### Matching of a target volume per atom within a set of crystals of space group I-42m

Calculations with PBEsol+D3 in SIESTA are used to find, among 10 crystals of space group I-42m, a crystal whose volume per atom equals 20.56 Å³ to within 0.30 Å³. Only one candidate is calculated at a time.

The mean atomic mass of each candidate is already known and is listed in the following table.

| candidate | mean atomic mass (u) |
|---|---|
| Cu2HgSiSe4 | 84.0 |
| Ga4Sb3As | 89.9 |
| CdCu2SnS4 | 60.8 |
| KLaSn2O6 | 51.1 |
| CdAg2SnS4 | 71.9 |
| Al4Sb3As | 68.5 |
| Mg2AlCuSe4 | 56.9 |
| Li2CdSnS4 | 46.7 |
| AlGaTl2Se4 | 102.7 |
| KAg2PS4 | 51.8 |

The choice of the next candidate was guided by earlier results for crystals of space group I-42m, according to which the volume per atom mostly rises with the mean atomic mass.

The calculation for Ga4Sb3As, chosen as the first candidate, gives 27.08 Å³.

This result is too high, so a crystal with a lower mean atomic mass is taken next: CdCu2SnS4, with a mean atomic mass of 60.8 u. It gives 20.53 Å³.

This is within the tolerance of the target, 20.56 Å³, and this crystal is therefore identified as the one sought. The search ended after two runs.